Finding the share of O replaced by Cl at which Al2Ga2SnO8 (C2/m) reaches a target lattice parameter c

To locate the share of O replaced by Cl at which Al2Ga2SnO8 (C2/m) attains a lattice parameter c of 9.536 Å within 0.003 Å, we performed PBEsol calculations in the unnamed code at several settings. Runs are available at 0, 2.5, 4.17 and 6.25 % and at no other setting.

Starting at 0 %, we obtain 9.475 Å.

The extreme setting used in the first run produced a value that was too low, which leaves only one side of the range open. The run with 2.5 % follows and gives 9.492 Å.

The change moved the value toward the target without reaching it. The next run is therefore made further on, at 4.17 %, and yields 9.508 Å.

Drawing a straight line through the two most recent results, we estimate that the target is reached near 7.1 %. We therefore run at 6.25 %, the closest available setting, and obtain 9.536 Å.

This lies within the tolerance around the target of 9.536 Å, so the search ends here after four runs.